At what biaxial strain in its plane does the mean nearest-neighbour distance of Ga2SeS (single layer) come to 2.390 Å, within 0.001 Å? The runs below, done with PET-OMAD-S in UPET, answer this. Keep in mind that we can run it at -1, -0.5, 0, +0.5 and +1 %, and at no other setting.

Starting at 0 %, the result was 2.396 Å. Up to now the value is too high. It is known that stretching a crystal usually moves its atoms apart. Following that, the search moves on to -1 %, where the result is 2.386 Å. Drawing a straight line through the last two results puts the target at roughly -0.60 %. The closest setting I could use was -0.5 %, and it gave 2.391 Å. This result is close enough to 2.390 Å, so no further runs are needed. The search took three runs in total.

Here are all the runs described above, in the order I made them.

```
strain (%)	mean nearest-neighbour distance (Å)
0	2.396
-1	2.386
-0.5	2.391
```